Among 12 crystals that contain phosphorus, the task is to find one with a minimum direct gap of 1.668 eV, within 0.050 eV. Candidates were run with r2SCAN+D3(BJ) in GPAW 26.7.0, one by one. The geometries used here come from an earlier relaxation with LDA, not with the method that produced the tabulated values. For each candidate the mean atomic mass is already known. It is listed here.

| candidate | structure | mean atomic mass (u) |
|---|---|---|
| LiGe3P3 | Pmc2_1 | 45.4 |
| GaInAsP | R3m | 72.6 |
| Ga3As2P | P3m1 | 65.0 |
| GaP | R-3m | 50.3 |
| KGe3P3 | Pmc2_1 | 50.0 |
| Al3AsP2 | Imm2 | 36.3 |
| AlGa3P4 | Cm | 45.0 |
| In3As2P | Imm2 | 87.5 |
| In3AsP2 | Imm2 | 80.2 |
| NaGe3P3 | Pmc2_1 | 47.7 |
| In2AsP | P-4m2 | 83.9 |
| CsGe3P3 | Pmc2_1 | 63.4 |

Earlier data on crystals that contain phosphorus point the way here. Those with a higher mean atomic mass mostly show a smaller minimum direct gap. Starting with AlGa3P4, the calculated minimum direct gap is 1.948 eV. Above the target, so the search turns to a higher mean atomic mass. For GaP, with a mean atomic mass of 50.3 u, the result is 1.595 eV. A straight-line estimate through the last two results lands at a mean atomic mass of about 49.2 u. Since KGe3P3, at 50.0 u, is closest among the rest, it was run next and gave 1.686 eV. The search is finished: this is the crystal that was sought, found after three runs.